We seek, among 16 crystals that contain nitrogen, a crystal whose density is 7.41 g/cm³ to within 0.30 g/cm³. Each candidate is calculated in turn using MACE-MPA-0 in MACE 0.3.16.

The table lists the known mean atomic mass of every candidate.

```
candidate            mean atomic mass (u)
GaInB2N4 (P2/m)                        33
Si2Ge3SnN8 (C2)                        36
Hf3MoN2 (Amm2)                        110
Ti2N2O (I4/mmm)                        28
VWN2 (P-6m2)                           66
HfSi2Ge3N8 (Pm)                        40
HfTi3VN5 (Cm)                          44
Al2PN (Pmn2_1)                         25
WMo2N3 (P6_3/mmc)                      70
Hf2Ti2WN5 (Imm2)                       71
YSc6GaN8 (Pmm2)                        34
MgIn2N2 (R-3m)                         56
NbCrN2 (P-6m2)                         43
Zr2Hf2TaNbN6 (Amm2)                    75
Ge2SiN4 (Cc)                           33
HfCrN2 (P-3m1)                         65
```

For crystals that contain nitrogen, earlier results indicate that the density is mostly higher where the mean atomic mass is higher. The choice of candidates follows this trend.

1. We begin with VWN2 and obtain 11.68 g/cm³.
2. The value exceeds the target, so the choice moves to a lower mean atomic mass. Si2Ge3SnN8 (36 u) gives 5.11 g/cm³.
3. The line through the two most recent results reaches the target near a mean atomic mass of 47 u. We take HfTi3VN5 (44 u) and obtain 7.46 g/cm³.

This is the required crystal. The search took three runs.